Target lattice parameter a of CaF2 (fluorite) via control of share of Ca replaced by Mg

The question is at which share of Ca replaced by Mg the lattice parameter a of CaF2 (fluorite) equals 5.00 Å, to within 0.02 Å. It is answered by LDA calculations carried out in SIESTA. Runs are available only at the following settings: 0, 25, 50, 75 and 100 %.

At 0 %, the calculated value is 5.34 Å. First run: boundary setting, value too high. Consequently only one direction is open. The next run, with 50 %, returns 5.12 Å. The last two results, joined by a straight line, put the target near 77 %. The run is made at 75 %, the closest available setting, and gives 5.01 Å. This value lies within the tolerance around the target of 5.00 Å, so the search stops here.